The task is to find, among 13 films with (11-20) faces, a crystal with an ionisation energy of 5.51 eV, give or take 0.04 eV. We compute the candidates one by one with LDA in PySCF 2.15.1. Geometries were taken from an earlier relaxation with PBEsol. The table lists the band gap of each candidate from earlier calculations.

```
candidate          crystal structure                     film  band gap (eV)
Cd2SnPb2S5(11-20)                R3m                    6.0 Å           0.26
Pb2SeS(11-20)                   R-3m                    4.2 Å           1.48
SnPb4Te4Se(11-20)                R3m                    9.1 Å           0.70
CdS(11-20)                 NiAs type                   11.5 Å           0.96
Si2GeSn(11-20)                   R3m          4.1 Å, H-capped           2.06
HgSe(11-20)                 wurtzite                    4.3 Å           1.50
AlIn4P5(11-20)                   R3m                    4.1 Å           1.80
AlSb(11-20)                 wurtzite                   10.9 Å           1.11
AlBSbAs(11-20)                  P3m1                    5.6 Å           0.17
Sn2PbS3(11-20)                 P-3m1                    4.1 Å           1.26
Hg2Pb3Te5(11-20)                   –  11 Å, Hg at the surface           0.17
CdHgTeS(11-20)                   R3m                    4.4 Å           1.60
SnPbSeS(11-20)                   R3m                    8.4 Å           0.85
```

Earlier results show a trend for films with (11-20) faces. A larger band gap usually comes with a higher ionisation energy. We choose candidates with this in mind.

First candidate: Sn2PbS3(11-20), with 5.01 eV. Too low. Next is AlIn4P5(11-20), whose band gap is larger, at 1.80 eV. The result is 5.72 eV. A line through the last two points suggests a band gap of roughly 1.64 eV. Among those left, CdHgTeS(11-20) is closest at 1.60 eV and gives 5.51 eV. This crystal fits, and the search is done after three runs.